**Locating the biaxial strain in the (0001) plane at which Ge3N4 (P31c) attains a prescribed mean nearest-neighbour distance**

This section follows a search for the biaxial strain in the (0001) plane that gives Ge3N4 (P31c) a mean nearest-neighbour distance of 1.8557 Å, within 0.0006 Å, the mean nearest-neighbour distance being calculated with PET-OMat-S in UPET. The calculations, however, can be carried out only at the settings -0.5, 0, +0.5 and +1 %, and the answer must therefore be sought among these values.

The first run, at 0 %, gives 1.8506 Å.

It is known that stretching a crystal usually moves its atoms apart. With the current value too low, this fixes the side on which the search must continue, and the run with +1 % returned 1.8569 Å.

Because the target lies between what 0 % and +1 % give, a run at the intermediate setting +0.5 % follows, with the result 1.8539 Å.

The search ends without a setting that meets the tolerance. The neighbouring settings +0.5 % and +1 % give results on either side of 1.8557 Å, but neither lies close enough to it. The nearer of the two is +1 %, with 1.8569 Å, and a straight line between the two results reaches 1.8557 Å at about +0.80 %.